For NiCu (I4_1/amd), the question is at which biaxial strain in the (001) plane the volume per atom reaches 11.44 Å³, within 0.01 Å³. Calculations with MACE-MPA-0 in MACE answer it one run at a time. It helps to keep in mind that the calculations cover just 0, +0.75, +1.5 and +2.25 %, and nothing beyond these settings.

A first calculation at 0 % yields 11.39 Å³.

The value so far is too low. Since stretching a crystal usually gives it more volume, the next setting to try is +0.75 %, on the side this points to. It gives 11.44 Å³. This result is within the tolerance, which brings the search to an end.